The aim is to find which of 12 crystals of space group P31m has a density of 5.4 g/cm³, within 0.1 g/cm³. The density is calculated for one candidate at a time with PET-MAD-S 1.6 in UPET.

The mean atomic mass is already known for every candidate and is listed below.

```
candidate    mean atomic mass (u)
In6SbAs2P3                   87.8
Al6Sb2As3P                   55.1
Y2Ga3InN6                    48.8
Al3GaB2N6                    21.4
ScAl2In3N6                   44.0
GaIn2B3P3N3                  38.9
Ta4CN                       125.0
In5BN6                       55.7
Mg3SeS2                      36.0
Mg5ZnO6                      23.6
Al3Ga2InN6                   34.9
Al2Ga3InN6                   38.5
```

The choice is guided by earlier results for crystals of space group P31m: a higher density is mostly found where the mean atomic mass is higher.

The first candidate is Y2Ga3InN6, with a density of 5.7 g/cm³. To bring the value down, ScAl2In3N6 is calculated next, with a lower mean atomic mass of 44.0 u. It yields 5.4 g/cm³. The result matches the target of 5.4 g/cm³ within the tolerance, so this crystal is the one sought.